**Strain normal to the plane of HfTi4C2N3 (R3m) as a function of biaxial strain in the (0001) plane**

Which biaxial strain in the (0001) plane gives HfTi4C2N3 (R3m) a strain normal to the plane of -0.3 %, within 0.1 %? Runs with PBEsol in VASP 6.6.1 settle it. Runs are possible only at the following settings: -1, -0.5, +0.5 and +1 %.

The first run, at +1 %, gives -0.6 %.

The value so far is too low. Since a crystal that is stretched in a plane usually gets thinner across it, the next setting is +0.5 %. It gives -0.3 %.

That result is close enough to -0.3 %. The search stops after two runs.